At which biaxial strain in the (110) plane does the density of Li2O (antifluorite) come to 1.98 g/cm³, within a tolerance of 0.01 g/cm³? To answer this, a series of rigid-ion Morse calculations was run in LAMMPS 22 Jul 2025. Calculations are available only at 0, +1.2, +2.4 and +3.6 %, so the answer can be given only in terms of these settings.

A first calculation at 0 % gives a value of 2.01 g/cm³. It is established that stretching a crystal usually lowers its density. As the value found up to this point is too high, the search continued at +2.4 %, where the calculation gave 1.95 g/cm³. A linear estimate from the two latest runs gives about +1.2 % for the target, and the nearest available setting, +1.2 %, produces 1.98 g/cm³. Since this agrees with the target of 1.98 g/cm³ within the tolerance, no further runs are needed.